Target: a band gap of 1.62 eV ± 0.20 eV, sought among 10 crystals of space group P3m1. Each candidate is a separate HSEsol calculation in VASP. Before these calculations, all geometries had been optimised using PBE.

The candidates and their previously known mean atomic mass are listed here.

```
candidate  mean atomic mass (u)
LaYO3                      55.2
PdPtAsI                   125.8
AlGaBN3                    24.9
CdGeSbN                    80.2
LaAlO3                     42.8
GaInN2                     53.1
ScAlIn2N4                  44.7
HgZnTe2                   130.3
YInN2                      57.9
HfCdSbN                   106.7
```

The choice was guided by earlier results for crystals of space group P3m1: where the mean atomic mass is higher, the band gap is mostly smaller.

A first calculation for AlGaBN3 returns 4.04 eV.

With the result too high, the next choice is CdGeSbN, which has a higher mean atomic mass (80.2 u). The calculation gives 0.00 eV.

On a linear estimate the target corresponds to a mean atomic mass of about 58.0 u. Among those left, YInN2 lies closest with 57.9 u. Its result is 1.50 eV.

As this is close enough to the target of 1.62 eV, no further crystals were examined.